Among 13 crystals of three elements, I looked for one with a band gap of 2.7 eV to within 0.1 eV, running PBE+D4 in CP2K 2026.2 on one candidate after the other. The crystal structures were relaxed with PBEsol beforehand, and these calculations use those geometries.

For each candidate the mean atomic mass is already available, as listed here.

| candidate | structure | mean atomic mass (u) |
|---|---|---|
| Ga2PN | R3m | 46.11 |
| GaInO3 | R3c | 46.51 |
| SrGaCu2 | R-3m | 71.11 |
| CaSb2O6 | P-31m | 42.18 |
| In5Te3S2 | I4/mmm | 102.10 |
| In2SbN | R3m | 91.35 |
| BaGa2As2 | P2_1/c | 85.32 |
| NaLiSe2 | P6_3/mmc | 46.97 |
| GaAlN2 | P3m1 | 31.18 |
| KS3I | R3m | 52.44 |
| AlIn5N6 | Cm | 57.09 |
| AlGa2P3 | I-4m2 | 43.23 |
| CsGaSe3 | P2_1/c | 87.91 |

The choice follows a trend seen in earlier results for crystals of three elements: those with a higher mean atomic mass mostly have a smaller band gap.

1. First up is AlGa2P3. Its band gap comes out at 1.6 eV.
2. To bring the value up, the next candidate has a lower mean atomic mass: GaAlN2 (31.18 u). The result is 2.9 eV.
3. The result is above the target, so I moved to a crystal with a higher mean atomic mass, namely CaSb2O6 at 42.18 u. It gives 2.7 eV.

The value is acceptably close to 2.7 eV, which makes this crystal the answer.